# Searching crystals of space group Cmcm for a chosen net spin moment per atom

Which of 9 crystals of space group Cmcm gives a net spin moment per atom of 0.658 μB? We accept results within 0.070 μB. Calculations use PBEsol in GPAW 26.7.0, one candidate at a time. We already have volumes per atom for all candidates from earlier calculations. They are listed below.

```
candidate	volume per atom (Å³)
Fe2CoPt	12.312
ScCrGe2	17.503
CoRh	12.300
VTe	20.643
CeAl2Ni	17.989
Fe2CoPd	12.212
VCdO3	16.041
Co3SiGe	11.719
CaFe2O4	10.176
```

The choice is guided by earlier results for crystals of space group Cmcm. They show that a larger volume per atom mostly comes with a smaller net spin moment per atom.

For Fe2CoPt, the first candidate, we get 1.859 μB.

Since the value is too high, we look for a larger volume per atom. CeAl2Ni has 17.989 Å³. It gives 0.114 μB.

Drawing a straight line through the last two results gives a volume per atom of about 16.219 Å³. We pick VCdO3, whose volume per atom of 16.041 Å³ is closest. It gives 0.200 μB.

After three runs, the search ends without a match. The results point to a volume per atom between 12.312 Å³ and 16.041 Å³ for the wanted crystal. No candidate left to try has a volume per atom in that window. The nearest value came from VCdO3, with 0.200 μB.